A target minimum direct gap among crystals that contain bromine

Among 11 crystals that contain bromine, we look for one with a minimum direct gap of 1.4 eV, to within 0.1 eV. Calculations use PBE in CP2K, one candidate per run. Structural relaxation was done beforehand, with PBEsol.

The table below gives the known mean atomic mass of every candidate.

| candidate | structure | mean atomic mass (u) |
|---|---|---|
| Na4AgBr2F3 | Immm | 41.66 |
| Cs2Pb2Br3Cl3 | Pmmm | 102.63 |
| Li2BrCl | P3m1 | 32.31 |
| Li4BrCl3 | C2/m | 26.75 |
| CsZnBr3 | P6_3/mmc | 87.60 |
| K2SeBr6 | Fm-3m | 70.73 |
| AlCuBrN | I2_12_12_1 | 46.11 |
| Li3AgBr4 | R-3m | 56.04 |
| Cs2Pb2Br3Cl3 | P-4m2 | 102.63 |
| Cs2Pb2Br3Cl3 | P4mm | 102.63 |
| LiBr | wurtzite | 43.42 |

The choice is guided by earlier results for crystals that contain bromine, where a higher mean atomic mass mostly went along with a smaller minimum direct gap. The first candidate is Li2BrCl, with a minimum direct gap of 5.1 eV. The value is above the target. A higher mean atomic mass is therefore sought, and Cs2Pb2Br3Cl3 (Pmmm) (102.63 u) is calculated next, giving 1.4 eV. The result is close enough to 1.4 eV, so we have found the crystal we were after.